The goal is a band gap of 0.92 eV, within 0.07 eV, and the candidates are 9 crystals with the wurtzite structure. Calculations with LDA in Elk are done for one candidate at a time. The crystal structures had been relaxed with PBE before these calculations were run. Below is a table of the candidates and their known mean atomic mass.

| candidate | mean atomic mass (u) |
|---|---|
| GaAs | 72 |
| HgS | 116 |
| AlN | 20 |
| SiGe | 50 |
| GaN | 42 |
| AlAs | 51 |
| InSi | 71 |
| ZnO | 41 |
| GaP | 50 |

In earlier results for crystals with the wurtzite structure, the mean atomic mass and the band gap mostly move in opposite directions, so that a higher mean atomic mass tends to mean a smaller band gap. The candidates are picked with this in mind.

We start with HgS, which gives 0.00 eV.

That is too low. A candidate with a lower mean atomic mass is needed, so GaAs (72 u) comes next and gives 0.00 eV.

This is too low, so the next candidate has a lower mean atomic mass: AlAs, whose mean atomic mass is 51 u. It gives 1.56 eV.

That is too high. A candidate with a higher mean atomic mass is needed, so InSi (71 u) comes next and gives 0.00 eV.

The search stops here. Based on the results collected and the rule used for the search, the crystal we are looking for should have a mean atomic mass between 51 u and 71 u, but no candidate that has not yet been tried lies in that interval. The nearest value found was 1.56 eV, for AlAs.